**The band gap across crystals of space group P3m1 and the choice of a candidate**

In this protocol the band gap of 10 crystals of space group P3m1 is calculated one crystal after the other with LDA in ABINIT until one of them reaches 2.1 eV within 0.1 eV. All calculations start from crystal structures that had been relaxed beforehand with PBEsol. The following table lists the mean atomic mass of each candidate, which is already known.

```
candidate  mean atomic mass (u)
Ca2AsCl                      48
BeCdTeSe                     82
Al2GaAsN2                    38
AlB5N6                       14
Ga3SbP2                      65
Hf2TaSiC2                    98
In4SbAs3                    101
YAl4BN6                      24
Al2InBN4                     29
ZrSi5C6                      25
```

In earlier results for crystals of space group P3m1, those with a higher mean atomic mass have mostly shown a smaller band gap, and the selection of candidates relies on this.

1. The first candidate is Al2GaAsN2, for which the band gap comes out as 0.0 eV.
2. This is too low, so the next candidate should have a lower mean atomic mass. We choose AlB5N6, whose mean atomic mass is 14 u, and obtain 3.1 eV.
3. The straight line through the last two results hits the target near 22 u in mean atomic mass. Of the crystals left, YAl4BN6 is nearest, with 24 u. It comes out at 2.0 eV.

Since the value falls inside the tolerance, the search ends here with this crystal as the one sought.